For Si2Sn (C2/m), we look for the strain along [001] under uniaxial stress that gives a volume per atom of 24.013 Å³ within 0.010 Å³, using PBEsol calculations in the unnamed code. The setup permits runs at -1, 0, +1 and +2 %. No intermediate or further settings enter the calculation.

Starting at 0 %, we find 23.905 Å³.

So far the value is too low. We know that stretching a crystal usually gives it more volume. The next run therefore uses +1 % and returns 24.008 Å³. That meets the tolerance, so no further run is needed.